The goal is a strain normal to the plane of -1.29 % for Ca2GeO4 (I4/mmm), within 0.10 %. The setting varied is the biaxial strain in the (001) plane. Calculations use rigid-ion Morse in LAMMPS. Only the settings -1.5, -0.75, +0.75 and +1.5 % are available for runs.

A first calculation is made at -0.75 %. It returns 0.66 %. The current value is too high. It is known that a crystal that is stretched in a plane usually gets thinner across it. The search therefore moves to +0.75 %, which gives -0.65 %.

The last two results define a straight line. This line meets the target at about +1.48 %. The next run uses the nearest setting, +1.5 %, and gives -1.28 %. The result matches the target of -1.29 % within the tolerance. No further runs are needed.

The table below lists all runs described above, in the order in which they were made.

| strain (%) | normal strain (%) |
|---|---|
| -0.75 | 0.66 |
| 0.75 | -0.65 |
| 1.5 | -1.28 |